## Identifying a crystal with a specified electronic permittivity among crystals of space group Fm-3m that contain oxygen

Which of 15 crystals of space group Fm-3m that contain oxygen has an electronic permittivity of 4.32, to within 0.10? To answer this, candidates are calculated one after another with PBEsol, using VASP 6.6.1.

The minimum direct gap of each candidate is known from earlier calculations and is listed below.

| candidate | minimum direct gap (eV) |
|---|---|
| BaSrZr2O6 | 3.21 |
| NbAlPb2O6 | 2.61 |
| Ba2YSbO6 | 3.90 |
| Ca6SnO8 | 3.25 |
| Ba2LaPO6 | 4.13 |
| CaWPb2O6 | 2.32 |
| Sr2NbInO6 | 3.74 |
| Sr2HfSiO6 | 4.29 |
| Sr2ZnWO6 | 3.09 |
| Sr2NbGaO6 | 3.37 |
| Rb2TaNbO6 | 1.69 |
| Ba2CdWO6 | 3.27 |
| Sr2NbAlO6 | 3.03 |
| Mg2TaAlO6 | 1.61 |
| Ba2MgWO6 | 2.92 |

The choice among the candidates draws on earlier results for crystals of space group Fm-3m that contain oxygen, in which those with a larger minimum direct gap mostly have a lower electronic permittivity.

1. The search started from Ba2CdWO6, for which the calculated electronic permittivity is 4.86.
2. As the value is too high, the search moved to a larger minimum direct gap, taking Sr2NbInO6 (3.74 eV). The outcome was 4.63.
3. Since the value exceeds the target, the next candidate was chosen with a larger minimum direct gap. This is Ba2YSbO6, at 3.90 eV, and the result was 4.30.

The result matches the target of 4.32, so this is the crystal that was looked for.